### Screening crystals that contain indium for a target mean nearest-neighbour distance

Which of 13 crystals that contain indium has a mean nearest-neighbour distance of 2.65 Å, within 0.03 Å? We calculated the mean nearest-neighbour distance with AM05 in VASP 6.6.1, one candidate at a time.

For all candidates, the mean atomic mass is known in advance, as listed below.

```
candidate	structure	mean atomic mass (u)
GaInSe2	Pmn2_1	86
InNiCuAg	Pmmm	86
AlInFe6C2	Fm-3m	50
Al2InAs3	I-4m2	66
In7Au4Pd	P-43m	142
Ga2In4Sb3As3	P3m1	99
Zn2GaIn3O8	R-3m	48
InAuS2	P3m1	94
InRh2Ge3	Fmm2	90
In3SbAs2	I-4m2	103
In7CuAu4	P-43m	138
In4Cu7Pd	P-3m1	84
In2SbAs	P3m1	107
```

The choice of candidates was guided by earlier results for crystals that contain indium, in which a higher mean atomic mass mostly goes with a larger mean nearest-neighbour distance.

1. The calculation for Al2InAs3, taken first, gives 2.50 Å.
2. To raise the result, we selected a crystal with a higher mean atomic mass: In4Cu7Pd, at 84 u. Its calculation yields 2.61 Å.
3. Fitting a straight line to the last two points, the target corresponds to a mean atomic mass near 91 u. InRh2Ge3, at 90 u, is the nearest candidate left and yields 2.61 Å.
4. With the value below the target, the search moved to Ga2In4Sb3As3, a crystal with a higher mean atomic mass (99 u), which gives 2.64 Å.

As this value matches the target within the tolerance, the search ends with this crystal, after four runs in total.